To establish the share of Ge replaced by Si at which the density of SrEuGe4 (I-4m2) equaled 5.09 g/cm³ to within 0.08 g/cm³, a series of PBEsol calculations was run in VASP 6.6.1. Only the settings 0, 25, 50, 75 and 100 % were available for the calculations.

A first calculation was performed at 25 % and yielded 5.87 g/cm³. With the value above the target and only one run available, the direction was unknown. A second run at 50 % gave 5.50 g/cm³. A linear estimate based on the last two runs gave about 78 %, and the next calculation was made at the nearest setting, 75 %. It gave 5.10 g/cm³. The target of 5.09 g/cm³ was thus met within the tolerance, and no further runs were made.

Each run reported above appears in the table below, listed in the order in which it was made.

| share replaced (%) | density (g/cm³) |
|---|---|
| 25 | 5.87 |
| 50 | 5.50 |
| 75 | 5.10 |